Search among crystals that contain germanium for a given volume per atom

Target volume per atom: 11.485 Å³, within 0.500 Å³. Candidates: 13 crystals that contain germanium. Calculated one by one, optB88-vdW, SIESTA 5.4.2.

Table of candidates with their known mean atomic mass:

```
candidate             mean atomic mass (u)
Zn2CdGeO4 (Pm)                        47.5
Ni2GeP (P-6m2)                        55.2
GeO (Cmc2_1)                          44.3
Ge3N4 (I-43d)                         39.1
HfNbSiGe (P2_1/m)                     93.0
In3Ge2 (R-3m)                         97.9
PdGe (Pnma)                           89.5
TiGe2 (Fddd)                          64.4
Ni2SiGe (P2_1/m)                      54.5
ZnGeO3 (R-3)                          37.2
NiPtGe2 (Pmn2_1)                      99.8
Ge3SnS4 (Pm)                          58.1
Mg2Ge (antifluorite)                  40.4
```

Among crystals that contain germanium, earlier results link a higher mean atomic mass to a larger volume per atom in most cases. The choice follows this. Began with PdGe, which gives 16.981 Å³. The value is too high. With a lower mean atomic mass of 58.1 u, Ge3SnS4 is next and gives 23.122 Å³. Ge3SnS4 breaks the trend. Cannot rely on mean atomic mass alone. Search goes on. Over target, so lower mean atomic mass next. Candidate ZnGeO3, mean atomic mass 37.2 u. Result: 10.323 Å³. From the last two results, a straight line points to a mean atomic mass of about 39.1 u. Ran Ge3N4 (39.1 u): 11.777 Å³. That matches the target of 11.485 Å³. This is the crystal we looked for.